To find a crystal among 12 crystals of space group Pmm2 that contain phosphorus with a minimum direct gap of 0.626 eV (within 0.040 eV), I calculated candidates one at a time using LDA in GPAW 26.7.0.

Based on earlier calculations, the candidates have the following volume per atom:

| candidate | volume per atom (Å³) |
|---|---|
| AlGaSbP | 23.77 |
| B4SbAsP2 | 13.16 |
| GaInAsP | 23.42 |
| Al3InAsP3 | 21.70 |
| Al3InSbP3 | 23.05 |
| Al4As3P | 21.78 |
| AlInSbP | 26.11 |
| Al4AsP3 | 20.63 |
| Al3InP3N | 17.90 |
| Al4SbAsP2 | 22.51 |
| In4AsP3 | 25.20 |
| Al4Sb2AsP | 24.59 |

Earlier results for crystals of space group Pmm2 that contain phosphorus show that those with a larger volume per atom mostly have a smaller minimum direct gap, which helps guide the choice.

Starting with Al4As3P, the result is 1.278 eV.

Too high. Moving to a larger volume per atom, the next candidate is AlInSbP at 26.11 Å³, giving 0.354 eV.

A straight line through the last two results puts the target at a volume per atom of about 24.84 Å³. Of those left, Al4Sb2AsP comes nearest (24.59 Å³), and it gives 0.606 eV.

With that, the search is over, since this crystal meets the target within tolerance.